### Tuning the volume per atom of Si3Ge3Sn2 (Cm) through the strain along [100] under uniaxial stress

To find the strain along [100] under uniaxial stress for which the volume per atom of Si3Ge3Sn2 (Cm) equals 24.96 Å³ within 0.03 Å³, we run a series of PET-MAD-S 1.6 calculations in UPET 0.3.1. Runs are only possible at the following settings: -2.4, -1.2, 0, +1.2 and +2.4 %.

The search begins at 0 %, with a result of 24.60 Å³. So far the value is too low. Since stretching a crystal usually gives it more volume, the next run moves to the side that this points to, with +1.2 %, and gives 24.77 Å³. From a linear estimate based on the last two runs, the target lies at about +2.5 %. Running at +2.4 %, the nearest available setting, yields 24.95 Å³. This meets the tolerance, and the search ends here, having taken three runs in total.

For reference, every run described above is collected in the following table, in the order it was carried out.

<table>
<tr><th>strain (%)</th><th>volume per atom (Å³)</th></tr>
<tr><td>0</td><td>24.60</td></tr>
<tr><td>1.2</td><td>24.77</td></tr>
<tr><td>2.4</td><td>24.95</td></tr>
</table>